### The biaxial strain in the (0001) plane required for a chosen minimum direct gap in CaH2O2 (P-3m1)

Question: at which biaxial strain in the (0001) plane does the minimum direct gap of CaH2O2 (P-3m1) reach 5.559 eV, within 0.020 eV? We answer it with calculations using HSE06 in Quantum ESPRESSO. The crystal structures were relaxed beforehand with PBE+D3(BJ), a different method from the one used here. The available settings are 0, +1.5, +3 and +4.5 %. There are no runs at any other setting.

At +1.5 %, the result is 5.810 eV. +3 % next, since the result is too high and a single run shows no direction. It gives 5.680 eV. Draw a straight line through the last two points: it hits the target near +4.4 %. We take +4.5 %, the closest setting, and get 5.550 eV. That is within the tolerance, so the search stops here.